For TiNbAl3IrRu4 (Amm2), where does the volume per atom hit 13.911 Å³, to within 0.020 Å³, as we vary the biaxial strain in the (100) plane? We find out with r2SCAN in VASP 6.6.1. Keep in mind, though, that runs are possible at -2.25, -1.5, -0.75 and 0 % and nowhere in between.

We start at -0.75 %, which gives 14.031 Å³. What we have so far is too high. Physics helps here: stretching a crystal usually gives it more volume. Following that, the next setting is -2.25 %, and it gives 13.811 Å³. Following a straight line through the last two results lands us near -1.57 %. Running at the closest setting, -1.5 %, we get 13.917 Å³. That is close enough, and with three runs made the search is finished.

To keep track of everything, the table below collects every run described above, in the order it was made.

| strain (%) | volume per atom (Å³) |
|---|---|
| -0.75 | 14.031 |
| -2.25 | 13.811 |
| -1.5 | 13.917 |